Search among crystals of two elements for a given density

The question is which of 11 crystals of two elements reaches a density of 2.820 g/cm³, with a tolerance of 0.200 g/cm³. Candidates are calculated individually with PBE in VASP 6.6.1. Each candidate's mean atomic mass is known beforehand and is given in the table below.

| candidate | structure | mean atomic mass (u) |
|---|---|---|
| NaP2 | I4/mmm | 28.3 |
| Sr3Be4 | Pm-3m | 42.7 |
| Be4Se3 | I4/mmm | 39.0 |
| MgH2 | I4/mmm | 8.8 |
| NaI | rock salt | 74.9 |
| BP2 | I4/mmm | 24.3 |
| Pr3B | Fm-3m | 108.4 |
| WSi2 | C2/m | 80.0 |
| Si5O | I4/mmm | 26.1 |
| HfTe2 | I4/mmm | 144.6 |
| Si7N | P6mm | 26.3 |

The choice is guided by earlier results for crystals of two elements: a higher density is mostly found where the mean atomic mass is higher.

Starting with Be4Se3, the result is 3.813 g/cm³.

The result is too high, so the next candidate has a lower mean atomic mass: BP2, at 24.3 u. It gives 2.844 g/cm³.

This is within the tolerance. The search ends after two runs with this crystal.